Question: which of these 8 crystals of space group P1 reaches a band gap of 2.131 eV, within 0.080 eV? We answer it with r2SCAN+D3(BJ) in VASP, one candidate per run. Before these calculations, the structures were relaxed with a different method, PBEsol. For every candidate, the mean atomic mass is known in advance. Here it is.

\begin{tabular}{lr}
\hline
candidate & mean atomic mass (u) \\
\hline
Al3GaIn4As4P4 & 65 \\
AlGa3In4As4P4 & 70 \\
SnSeS & 77 \\
SiSeS & 46 \\
MgHgSi2S5O & 46 \\
Al4In6SbAs8P & 77 \\
SiGeN2O & 29 \\
GeSeS & 61 \\
\hline
\end{tabular}

Earlier results for crystals of space group P1 show a pattern. Those with a higher mean atomic mass mostly have a smaller band gap. This guides our choice.

The search begins with Al3GaIn4As4P4, which gives 1.484 eV. This is too low. So we pick a crystal with a lower mean atomic mass: GeSeS, with 61 u. It gives 2.126 eV. This is the crystal we were looking for.